The question was at which biaxial strain in the (0001) plane the effective electron mass of Li2ZrN2 (P-3m1) would reach 0.794 mₑ, within 0.008 mₑ, and we answered it with PBE calculations in PySCF 2.15.1. The geometries came from an earlier relaxation with PBEsol. Only the settings -1.6, -0.8, 0, +0.8 and +1.6 % are admissible for the calculations.

To begin with we ran at 0 %, and the result was 0.695 mₑ.

The value so far was too low. One point could not tell us the direction, so a second run at +1.6 % was needed, and it gave 0.789 mₑ.

So we had hit the target within the tolerance and stopped.